**The biaxial strain in the (001) plane at which FeP2 (Pnnm) reaches a set volume per atom**

The task is to find the biaxial strain in the (001) plane at which the volume per atom of FeP2 (Pnnm) reaches 12.980 Å³, within 0.030 Å³. Calculations with MACE-MPA-0 in MACE 0.3.16 answer this. Calculations are available only at 0, +1.5, +3 and +4.5 %.

The first run is at 0 %. It gives 12.584 Å³. A result that is too low calls for a change of setting. The change is chosen because stretching a crystal usually gives it more volume. +1.5 % is taken next. It yields 12.794 Å³. A straight line through the last two runs reaches the target at about +2.8 %. The nearest available setting is +3 %. It gives 13.000 Å³. The result matches the target of 12.980 Å³ within the tolerance. No further run is needed.